Finding the biaxial strain in the (001) plane at which the band gap of PbTiO3 (Amm2) is 4.02 eV, within 0.01 eV, took several G0W0@PBE calculations in VASP, which I describe below. The geometries come from an earlier relaxation with PBE, not from these calculations. I should add that I can only run the calculations at -2, -1, 0, +1 and +2 % and at nothing in between.

My starting point was 0 %, and the result there was 3.99 eV. It was too low, and without a second point I had no idea which way to go, so I ran +2 % as well, giving 4.06 eV. On a straight line through the previous two points the target falls at about +0.9 %. Taking the nearest setting, +1 %, gave 4.02 eV. Since this lies within the tolerance, the search was complete after three runs.

Here are all the runs I just described, in the order I made them:

| strain (%) | band gap (eV) |
|---|---|
| 0 | 3.99 |
| 2 | 4.06 |
| 1 | 4.02 |